Goal: a mean nearest-neighbour distance of 2.6047 Å, within 0.0200 Å, among 10 crystals that contain copper. Candidates are calculated singly with MACE-MPA-0 in MACE 0.3.16. The mean atomic mass of each candidate is already known and is listed below.

| candidate | structure | mean atomic mass (u) |
|---|---|---|
| CuPtMo6 | Pm-3 | 104.3 |
| CuSe | P4_2/mmc | 71.3 |
| Al2Co3Ni2Cu3 | Pm | 53.9 |
| ZnCdCu2O4 | Pmm2 | 46.1 |
| Cu2GeSe3 | Cm | 72.8 |
| MgCdCu4 | I-4m2 | 65.1 |
| NiCuS2 | P-6m2 | 46.6 |
| Zn2CuAg | P4/mmm | 75.5 |
| Cu3AuSn4 | P-3m1 | 107.8 |
| InCu3Ag2Sn2 | Pm | 94.8 |

For crystals that contain copper, earlier results link mean atomic mass and mean nearest-neighbour distance: where the mean atomic mass is higher, the mean nearest-neighbour distance is mostly larger. This trend guides the choice.

We start with CuSe and obtain 2.4195 Å. The result is too low. With a higher mean atomic mass of 94.8 u, InCu3Ag2Sn2 is next and gives 2.6979 Å. The value exceeds the target. A crystal with a lower mean atomic mass is next, Zn2CuAg with 75.5 u, and it gives 2.6169 Å. The match is within the tolerance, so the search over crystals is complete.